Matching a target density within a set of crystals of space group P3m1

To find a crystal with a density of 5.364 g/cm³ (tolerance 0.100 g/cm³) among 14 crystals of space group P3m1, we calculated candidates individually with PET-MAD-S 1.6 in UPET 0.3.1.

For every candidate, the mean atomic mass is available beforehand, as listed below.

| candidate | mean atomic mass (u) |
|---|---|
| NbSi2C3 | 30.9 |
| CaZn2SbP | 64.7 |
| Si3Sn4C | 71.4 |
| GaInBi2 | 150.6 |
| Al5Ga3As8 | 59.0 |
| Ga2InAs3 | 79.8 |
| MgGeP2 | 39.7 |
| In3Sb2P | 103.2 |
| TaNbMoP3 | 77.1 |
| Ga5In3As4N4 | 65.5 |
| Cd2HgTe2Se | 126.6 |
| CdSnPbSe3 | 112.5 |
| Mg2PI | 51.6 |
| MoSi2C3 | 31.4 |

Among crystals of space group P3m1, a higher mean atomic mass has mostly gone with a higher density in earlier results. The search was guided by this relation.

1. With Mg2PI as the first candidate, the density is 3.406 g/cm³.
2. With the value below the target, we turned to In3Sb2P, whose mean atomic mass is higher at 103.2 u, giving 5.399 g/cm³.

The search among crystals stopped here, with the sought crystal identified after two runs.